This page follows a search among 13 crystals of three elements for a mean nearest-neighbour distance of 2.0484 Å, within 0.0500 Å. Each candidate gets its own rVV10 calculation in Quantum ESPRESSO.

For each candidate we already know the mean atomic mass, as listed below.

| candidate | mean atomic mass (u) |
|---|---|
| GeSnS4 (I4_1/a) | 53.26 |
| CuSnO2 (P4mm) | 53.56 |
| LiTaO3 (P4/mbm) | 47.18 |
| GeSb2Te4 (R3m) | 118.08 |
| Zr3CN2 (P-3m1) | 52.28 |
| HfSi2O6 (C222) | 36.74 |
| MoSi2C3 (P3m1) | 31.36 |
| ZnWO4 (I4_1/a) | 52.20 |
| LiLaBr4 (R-3m) | 77.58 |
| SrCaS2 (P4/mmm) | 47.95 |
| Li2CdGe (Heusler) | 49.73 |
| Hf2SeS3 (P3m1) | 88.69 |
| HfPtS4 (P2/m) | 83.64 |

For crystals of three elements, earlier results link a higher mean atomic mass to a larger mean nearest-neighbour distance in most cases, and we pick candidates accordingly. The first candidate is Li2CdGe, and its mean nearest-neighbour distance comes out as 2.7989 Å. Since the value is too high, we try HfSi2O6, which has a lower mean atomic mass (36.74 u). It gives 1.6677 Å. Fitting a straight line to the last two results gives about 41.11 u for the mean atomic mass. The closest candidate left is LiTaO3 (47.18 u), which yields 2.0709 Å. This crystal matches the target of 2.0484 Å, and the search ends.